**The substitution energy of point defects in crystals that contain nitrogen and the search for a target value**

The question was which of 10 point defects in crystals that contain nitrogen would reach a substitution energy of 3.7 eV, to within 0.2 eV. To answer it, the substitution energy was calculated for one candidate after another with PET-OMat-S, using UPET 0.3.1.

For each candidate, the change in volume per atom was known from earlier calculations. The values were as follows.

```
candidate  crystal structure                                                               defect  change in volume (%)
AlGa2N3               P6_3mc                                           Pb-doped, cell of 36 atoms                  3.16
ZrHfN2                P4/mmm                                            H-doped, cell of 32 atoms                 -0.05
Si3N4                 P6_3/m                                            B-doped, cell of 28 atoms                 -2.43
Sc5In2N7                Immm                                           Sn-doped, cell of 28 atoms                 -0.29
YSc2N3                 P-3m1                                           Al-doped, cell of 24 atoms                 -1.74
TiMoN2                  C2/m                                            V-doped, cell of 32 atoms                 -0.68
Re3N                    Amm2  Sn-doped, +3% biaxial strain in the (11-20) plane, cell of 32 atoms                  0.39
WMo3N4                 P-3m1                                           Ta-doped, cell of 32 atoms                  0.45
AlN              zinc blende                                           In-doped, cell of 54 atoms                  1.64
GaAl3N4                P-42m    Sn-doped, −3% biaxial strain in the (001) plane, cell of 32 atoms                  0.89
```

For point defects in crystals that contain nitrogen, earlier results had shown that a larger change in volume per atom mostly went with a higher substitution energy. The next candidate was chosen with this in mind.

The first candidate was V-doped TiMoN2, with a calculated substitution energy of -1.2 eV. This was too low, so a crystal with a larger change in volume per atom was chosen next: Pb-doped AlGa2N3, whose change in volume per atom was 3.16 %. It gave 4.1 eV. Since the result was above the target, I moved to a smaller change in volume per atom and took In-doped AlN (1.64 %). This gave 3.6 eV. This identified the crystal that had been sought, so no more candidates were checked.